**Which value of the strain along [100] under uniaxial stress gives PbZrO3 (Cmcm) the wanted volume per atom**

Using PBEsol in GPAW 26.7.0, we searched for the strain along [100] under uniaxial stress at which PbZrO3 (Cmcm) has a volume per atom of 13.94 Å³, within 0.01 Å³. Only 0, +0.8, +1.6 and +2.4 % are available as settings for the runs.

The run at 0 % gives 13.88 Å³. The current result is too low. Because stretching a crystal usually gives it more volume, the search moved to +1.6 %, which gave 14.00 Å³. The linear estimate is +0.80 %. The nearest setting we can use is +0.8 %. It gives 13.94 Å³. The target was 13.94 Å³, and this result is within the tolerance. The search ended after three runs.